For AlGaIn2N4 (I-4), the mean nearest-neighbour distance is to be brought to 1.989 Å, within 0.001 Å, by choice of biaxial strain in the (001) plane. Each run is a calculation with PBE+D3 in CP2K. Admissible settings: -1.5, 0, +1.5 and +3 %. No intermediate values can be computed.

The first run, at −1.5 %, gives 1.974 Å.

With the value too low, the next setting is chosen on the side indicated by physics: stretching a crystal usually moves its atoms apart. This gives +1.5 %, with the result 1.989 Å.

The deviation from the target 1.989 Å is within the tolerance. The search ends here.